Target: a volume per atom of 16.7 Å³, give or take 0.6 Å³. Candidates: 8 crystals of three elements. Method: PET-MAD-S 1.6+D3(BJ) in UPET, one crystal per run.

Known beforehand, the mean atomic mass of the candidates:

```
candidate	mean atomic mass (u)
Li4I3Cl (Pm-3m)	55.49
Li8PbO6 (R-3)	23.91
WMoTe4 (P-6m2)	131.70
HfSi2O6 (C222)	36.74
NbGaF8 (Cmmm)	31.46
Cd8Te3Se5 (Cm)	104.81
HfSnO4 (Cmmm)	60.20
LiAlO2 (P4_12_12)	16.48
```

For crystals of three elements, earlier results point one way: a higher mean atomic mass mostly comes with a larger volume per atom. The choice of candidate follows this. We start with NbGaF8, which gives 12.3 Å³. The result is below the target, so we move to a higher mean atomic mass. Li4I3Cl has 55.49 u and gives 23.8 Å³. Join the last two results with a straight line and the target falls at a mean atomic mass near 40.65 u. We take HfSi2O6, with 36.74 u, and get 16.7 Å³. That fits, so the search stops with this crystal after three runs.